For Rb2KNb3O9 (P3m1), the pressure is varied until the minimum direct gap reaches 4.108 eV within 0.030 eV. All runs use HSE06 in VASP. The workflow accepts 0, 3, 6 and 12 GPa as settings and no others.

The first run, at 0 GPa, gives 4.309 eV. With the first run at an end of the range and its value too high, only one direction is left to explore. The workflow continues with 3 GPa: 4.124 eV. With this result inside the tolerance, the workflow finishes after two runs.